Calculations with PBEsol in VASP 6.6.1 were used to determine the pressure at which LiZnP (half-Heusler) attains a density of 4.3 g/cm³, within 0.1 g/cm³. Only the settings 0, 3, 6 and 12 GPa are accessible in the present set of runs.

At 0 GPa, the initial calculation yields 3.8 g/cm³. At this stage the result was too low. It is known that pressure raises the density, so 3 GPa was chosen next, giving 3.9 g/cm³.

At 12 GPa, the setting closest to the linear estimate of 15.0 GPa, the result is 4.3 g/cm³. No further settings were tried, as this value falls within the tolerance. The search thus required three runs.

The runs described above are listed below in the order in which they were performed.

```json
[
  {"pressure (GPa)": 0, "density (g/cm³)": 3.8},
  {"pressure (GPa)": 3, "density (g/cm³)": 3.9},
  {"pressure (GPa)": 12, "density (g/cm³)": 4.3}
]
```